The objective was a volume per atom of 21.38 Å³ (tolerance 0.01 Å³) for Ga2SiS (I-42d), adjusted through the strain along [100] under uniaxial stress. Runs were done in VASP 6.6.1 with PBEsol. The calculations could be set up at -1, 0, +1 and +2 % and at no other settings.

Run one was done at 0 % and gave 21.30 Å³.

Because stretching a crystal usually gives it more volume, and because the value so far was too low, the search continued with +2 %. This run gave 21.43 Å³.

By linear estimate from the two latest runs, the target lay near +1.2 %. The next run used +1 % and gave 21.36 Å³.

Although 21.38 Å³ fell between the results for +1 % and +2 %, neither was within the tolerance, and these two settings were adjacent. The closest run was +1 %, which gave 21.36 Å³. By linear interpolation, the target corresponded to about +1.3 %.